**Finding a crystal with a given mean nearest-neighbour distance among crystals of space group Pm-3m**

We are looking for a mean nearest-neighbour distance of 2.320 Å, within 0.040 Å, among 15 crystals of space group Pm-3m. The mean nearest-neighbour distance is calculated for one crystal at a time, with PBEsol in VASP. For every candidate the mean atomic mass is already known. Here it is:

```
candidate  mean atomic mass (u)
Zr3NbC4                      52
TiGa3N4                      39
PrB6                         29
CaB6                         15
CdNi3P                       64
Mg3PN                        24
CdNi3N                       60
TiIn3N4                      56
Lu3AlN                      113
SrCa3S4                      42
Fe3SnC                       60
Cd4SeS3                      78
Fe13Ge3                      59
TiAl3N4                      23
Ca3AsBr3                     62
```

Among crystals of space group Pm-3m, a higher mean atomic mass has mostly gone with a larger mean nearest-neighbour distance in earlier results, which tells us where to look. Starting with TiGa3N4, we get 2.127 Å. Since the result is too low, Zr3NbC4 comes next. Its mean atomic mass of 52 u is higher. The calculation gives 2.305 Å. That is close enough. Zr3NbC4 gives 2.305 Å, and the target of 2.320 Å is met after two runs.